The question was what biaxial strain in the (001) plane brings the band gap of CdCuAgSiTe4 (I-4) to 0.225 eV, give or take 0.007 eV. I searched for the answer with PBEsol in VASP. Of all the settings, only -0.8, 0, +0.8 and +1.6 % are open to me for runs.

Starting at 0 %, I got a value of 0.265 eV. That is too high, and from one run I couldn't tell which way to go, so I tried +1.6 % next. It gave 0.155 eV.

A linear estimate from the two latest runs gives about +0.58 %. The nearest available setting is +0.8 %, and there the result was 0.230 eV. This is close enough to 0.225 eV, and the search ended with that run.